We look for the pressure at which TiNb4VN6 (Pmm2) has a volume per atom of 9.900 Å³. A deviation of up to 0.020 Å³ is accepted. Each run is a PBEsol calculation with Quantum ESPRESSO. Runs can be done at 0, 4, 8 and 12 GPa and nowhere else. Any answer has to come from one of these settings.

At 8 GPa, the first calculation gives 9.777 Å³.

The search stands at a value that is too low. It is known that pressure lowers the volume per atom. Following that, the next setting is 4 GPa. It gives 9.888 Å³. That is within the tolerance of the target. The search ends here.